Matching a target formation energy within a set of crystals that contain palladium

We search 10 crystals that contain palladium for a formation energy of -2.8500 eV/atom, within 0.0400 eV/atom, and calculate the formation energy for one candidate at a time with LDA in SIESTA.

The following table gives the mean atomic mass for each candidate, which is known before the search.

```
candidate	structure	mean atomic mass (u)
FePd	R-3m	81.13
Ni2PdPt2	Cm	122.79
Li2AuPd	Heusler	79.32
Sr2ZrPdO6	Fm-3m	46.89
VPdPt	Pmmn	117.48
Pd3Si2	P-3m1	75.09
Pd3PtSi3Ge	Pm	83.90
CoHgPd2O4	C2/m	67.04
PdPt3	Cu3Au type	172.91
YAlPd	P-62m	74.10
```

For crystals that contain palladium, earlier results link a higher mean atomic mass to a higher formation energy in most cases, and this guides the choice.

The first candidate is Pd3PtSi3Ge, and its formation energy is -0.5849 eV/atom. This is above the target, so we pick a crystal with a lower mean atomic mass next: Sr2ZrPdO6, with a mean atomic mass of 46.89 u. It gives -2.8774 eV/atom. This matches -2.8500 eV/atom within the tolerance, so the search ends here after two runs.